# Finding a crystal with a target net spin moment per atom among films with (0001) faces

Among 8 films with (0001) faces, which has a net spin moment per atom of 2.001 μB, within 0.070 μB? To find out, we calculated the net spin moment per atom of one candidate at a time with PBEsol in VASP. We did not relax the structures again. They had already been relaxed with PBE.

From earlier calculations, the density of states near the Fermi level of each candidate is known. We list these values here.

```
candidate       crystal structure                     film  DOS within 0.2 eV of the Fermi level (states/eV per atom)
Fe3Ni2(0001)                 R-3m                    8.2 Å                                                       1.44
Mn3Sn(0001)              P6_3/mmc                    8.6 Å                                                       1.12
Fe3CoPt(0001)                   –   8 Å, Pt at the surface                                                       0.89
Fe3CoPd(0001)                   –   8 Å, Pd at the surface                                                       1.00
Fe3Co2(0001)                 R-3m                   12.3 Å                                                       0.84
Co3Mo(0001)              P6_3/mmc                    8.2 Å                                                       1.15
Fe3CoNi(0001)                   –   8 Å, Ni at the surface                                                       0.89
TiNb3Mn2(0001)                  –  11 Å, Ti at the surface                                                       1.22
```

Earlier results for films with (0001) faces show that those with a higher density of states near the Fermi level mostly have a smaller net spin moment per atom. We use this to guide the choice of candidates.

For the first candidate, Fe3CoPt(0001), the calculation yields a net spin moment per atom of 2.096 μB. The value lies above the target. A crystal with a higher density of states near the Fermi level is therefore next: Fe3CoPd(0001), whose density of states near the Fermi level is 1.00 states/eV per atom. It gives 2.060 μB. This crystal satisfies the target of 2.001 μB, which ends the search.